The question in this section is which of 8 crystals that contain rhodium has a mean nearest-neighbour distance of 2.6115 Å, to within 0.0060 Å. The mean nearest-neighbour distance was calculated one candidate at a time with mBEEF in VASP.

For each candidate, the known mean atomic mass is shown in the table below.

\begin{tabular}{lr}
\hline
candidate & mean atomic mass (u) \\
\hline
ZrRhAs (half-Heusler) & 89.69 \\
HfRhAs (half-Heusler) & 118.77 \\
Rh7W (Fm-3m) & 113.03 \\
Al4Ni3Rh (P4/mmm) & 48.36 \\
Al3NiRh2 (P4/mmm) & 57.58 \\
Ta2Al3Rh (P6\_3/mmc) & 90.96 \\
TiRh (P4/mmm) & 75.39 \\
TiRhAs (half-Heusler) & 75.23 \\
\hline
\end{tabular}

Among crystals that contain rhodium, previous results show that the mean nearest-neighbour distance is mostly larger where the mean atomic mass is higher, so the choice was guided by the mean atomic mass.

The calculation for Al3NiRh2, the first candidate, gives 2.5257 Å. As this is too low, a crystal with a higher mean atomic mass was needed, and ZrRhAs, at 89.69 u, gives 2.6136 Å. Since this is within the tolerance, the search ended here with the crystal that was being looked for, having needed two runs.